Which of 12 crystals of four elements has a formation energy of -2.946 eV/atom within 0.100 eV/atom? Candidates are calculated one at a time with PBE in the unnamed code.

Candidate volumes per atom from earlier calculations are tabulated below.

```
candidate	structure	volume per atom (Å³)
Ca3CdCu2O6	P2/m	12.94
Hf3Ti2Ta3Si8	Pmm2	16.44
Sr2ZrHfO6	P4mm	14.48
Ca2TaAlO6	P4/mmm	11.85
Cd3Ni2Pt2Sn3	Pm	19.54
CsMnAs2Te7	C2	40.77
Mg3ZnHg2Se6	P3m1	27.59
Zn2CrAl3S8	R-3m	18.24
Zr2Pb2N3Cl3	Pmm2	21.14
ScCd2SbO6	Fm-3m	12.96
La2Y2Al2O9	P3m1	13.31
Co3Rh3WMo	P-4m2	13.07
```

Among crystals of four elements, volume per atom and formation energy mostly rise together in earlier results: a larger volume per atom goes with a higher formation energy. The search uses this. CsMnAs2Te7 is calculated first. Its formation energy is -0.148 eV/atom. The last value is too high. Moving to a smaller volume per atom, the next candidate is Zr2Pb2N3Cl3, with 21.14 Å³. It gives -0.640 eV/atom. To bring the value down, a crystal with a smaller volume per atom is taken: Ca2TaAlO6, at 11.85 Å³. Its result is -2.977 eV/atom. This crystal is the one sought. The search is complete.